We seek the share of S replaced by Se at which Zn7HgS8 (Pm) has a density of 4.7 g/cm³, to within 0.1 g/cm³. The density is calculated with PBE using VASP. Consider only 0, 12.5, 50, 87.5 and 100 %, since runs at any other setting are not possible here.

Start with 50 %. The result is 5.0 g/cm³.

The value is above the target, and a single point gives no direction. We therefore try 12.5 %, which gives 4.7 g/cm³.

This lies within the tolerance, and the search ends.